Which of the crystals that contain sodium has the minimum direct gap we are after?

The search is for one of 8 crystals that contain sodium with a minimum direct gap of 3.0 eV, give or take 0.2 eV. Each candidate is calculated in turn with G0W0@PBE in VASP 6.6.1. The crystal structures were relaxed beforehand with PBEsol, a different method from the one used for these values.

The table below gives the mean atomic mass, which is known for all candidates:

| candidate | structure | mean atomic mass (u) |
|---|---|---|
| NaHO | P2_1/m | 13.33 |
| NaMgAs | P4/nmm | 40.74 |
| Na3PSe4 | I-43m | 51.98 |
| NaCu3O2 | R-3m | 40.94 |
| Na2TiMoO6 | R3 | 28.58 |
| NaLiCl2 | P4/mmm | 25.21 |
| NaNbSe2 | P6_3/mmc | 68.46 |
| Na3AsS4 | I-43m | 34.02 |

The choice is guided by a pattern seen earlier in crystals that contain sodium. Those whose mean atomic mass is higher mostly have a smaller minimum direct gap.

We start with NaCu3O2, which comes out at 2.5 eV.

Since the value falls short, we look for a lower mean atomic mass and choose Na3AsS4, with 34.02 u. Its result is 3.1 eV.

That settles it: this crystal is the one we were after.